Which of 14 crystals that contain silver has a mean nearest-neighbour distance of 2.2266 Å, within 0.0600 Å? To answer this, the mean nearest-neighbour distance is calculated candidate by candidate at the MACE-MPA-0 level using MACE.

For each candidate, the mean atomic mass is available in advance and is shown below.

```
candidate  structure  mean atomic mass (u)
CoAg            Pmmn                    83
AgPdSn8         C222                   116
InAgAuPd       F-43m                   132
In5Cu6Ag        P3m1                    89
Ga2NiAg         Amm2                    77
RbAgIBr          R3m                   100
Ag8S            Immm                    99
TaAgN2          R-3m                    79
KIn2AgSe4        I-4                    87
CuAgH2O2       P-4m2                    34
AgAuSn3           C2                   132
CuAgGeO3        Pmm2                    49
AgAs2         I4/mcm                    86
NaAgH2O2          Pm                    27
```

Previous results for crystals that contain silver reveal a positive correlation: those with a higher mean atomic mass mostly exhibit a larger mean nearest-neighbour distance. This informs the order of evaluation. The initial calculation, for CuAgH2O2, returns a mean nearest-neighbour distance of 1.4350 Å. As this falls short of the target, a crystal with a higher mean atomic mass is chosen next: AgAs2, with 86 u, which gives 2.5195 Å. Joining the two most recent results with a straight line indicates a mean atomic mass of roughly 72 u. Ga2NiAg, at 77 u, is the closest remaining choice and returns 2.5133 Å. The result is above the target, so CuAgGeO3, with a lower mean atomic mass of 49 u, is calculated next and gives 1.9211 Å. On the basis of the results obtained and the rule guiding the search, the sought crystal is expected to have a mean atomic mass between 49 u and 77 u. None of the remaining untested candidates falls within this interval, and the search therefore ends without a match after four runs. The closest result was obtained for Ga2NiAg, at 2.5133 Å.